For LaNbS4 (Cm), the aim is to find the pressure at which the density becomes 4.767 g/cm³, within 0.020 g/cm³. This was done with PBE+D3(BJ), using GPAW. I should say that runs are possible at 0, 0.5, 1, 1.5 and 2 GPa and at nothing in between.

At 1 GPa, the first calculation gave 4.553 g/cm³. The value so far is too low. Since pressure raises the density, the next setting belongs on the side that corrects this, so I tried 1.5 GPa, which gives 4.725 g/cm³.

The result moved towards the target but didn't reach it, so I went on to 2 GPa, which gave 4.766 g/cm³. This result is close enough to 4.767 g/cm³, so no further runs are needed. The search took three runs in total.